# Matching a target formation energy within crystals of space group Immm

Goal: among 10 crystals of space group Immm, one with a formation energy of −0.855 eV/atom, within 0.060 eV/atom. Candidates run one by one with PBE+U in VASP 6.6.1. Mean atomic mass is known for all candidates and listed here:

```
candidate     mean atomic mass (u)
Gd2ErAl9Pt2                  79.63
EuIn6Fe6                     90.46
Li2La2Cr3O10                 35.75
PrEu2Al7Ga4                  65.19
V4Cu3AgO12                   34.71
SrEu2Co6P6                   62.07
EuDyRh2As4                  102.50
Eu3Fe4Ge4                    88.16
MnCd2O3                      54.63
Gd3Zn8Rh3                    93.11
```

Earlier results for crystals of space group Immm show that those with a higher mean atomic mass mostly have a higher formation energy. This guides the choice.

Start with Gd2ErAl9Pt2. Its formation energy is −0.682 eV/atom.

The result is too high, so PrEu2Al7Ga4 follows, its mean atomic mass lower at 65.19 u. Result −0.358 eV/atom.

Contrary to the guide, PrEu2Al7Ga4 is further off. Mean atomic mass alone does not set the result. Continuing. To bring the result down, MnCd2O3 was tried, having a lower mean atomic mass of 54.63 u. It gives −1.546 eV/atom.

The last two results, joined by a straight line, reach the target at a mean atomic mass of approximately 60.77 u. The next candidate is therefore SrEu2Co6P6 (62.07 u), giving −0.863 eV/atom.

This crystal meets the target of −0.855 eV/atom within tolerance. Search ends.